KLaRu2O6 (Amm2): finding the biaxial strain in the (001) plane that gives the wanted mean nearest-neighbour distance

At which biaxial strain in the (001) plane does the mean nearest-neighbour distance of KLaRu2O6 (Amm2) come to 2.1417 Å, within 0.0020 Å? We run rev-vdW-DF2 calculations in CP2K to find out. We restrict the search to 0, +1.5, +3 and +4.5 %, since the setup allows runs at these settings only.

We begin with a run at 0 %, which gives 2.0984 Å. The result so far is too low. Since stretching a crystal usually moves its atoms apart, the search moves to +3 %, which gives 2.1263 Å. The last two runs define a straight line that meets the target at roughly +4.7 %. We take +4.5 %, the nearest available setting, and obtain 2.1418 Å. This lies within the tolerance, and the search closes after three runs.